With PET-OMAD-S in UPET, the volume per atom of 12 crystals of space group Pmmm is calculated in turn to find one within 0.40 Å³ of 10.76 Å³.

Each candidate comes with a known mean atomic mass, listed below.

| candidate | mean atomic mass (u) |
|---|---|
| Pt10Si2SnPb | 166.6 |
| YScAl2N4 | 30.5 |
| Ta3As5 | 114.7 |
| Sn8Te7S | 117.2 |
| HfNb3O8 | 48.8 |
| HfTi2MoSi4 | 60.3 |
| LiLaSnP2 | 65.3 |
| LiLaGeP2 | 56.1 |
| LiLaPbP2 | 83.0 |
| Ta4Si3Ge | 110.1 |
| Cu3SeC | 56.3 |
| Hf3SiO8 | 57.6 |

The choice is guided by earlier results for crystals of space group Pmmm: where the mean atomic mass is higher, the volume per atom is mostly larger as well.

For HfTi2MoSi4, the first candidate, the volume per atom is 14.94 Å³.

The value is too high, so YScAl2N4 is tried next for its lower mean atomic mass of 30.5 u. It gives 10.88 Å³.

This crystal is the one looked for, found after two runs.